Here the goal is a band gap of 3.39 eV for Al5GaN6 (P3m1), within 0.02 eV, and the setting to vary is strain along [0001] under uniaxial stress. All runs use LDA in CP2K 2026.2. The crystal structures had been relaxed with PBEsol before these calculations. The available runs are at -1.2, 0, +1.2 and +2.4 %, and computing at any other setting was not possible.

Starting at 0 %, the result is 3.52 eV.

Since the value is too high and a single point gives no direction, I tried -1.2 % next, which gives 3.62 eV.

Drawing a straight line through the last two points puts the target near +1.6 %. At +1.2 %, the closest setting available, the result is 3.40 eV.

With that, the target is met within tolerance and no further runs are needed.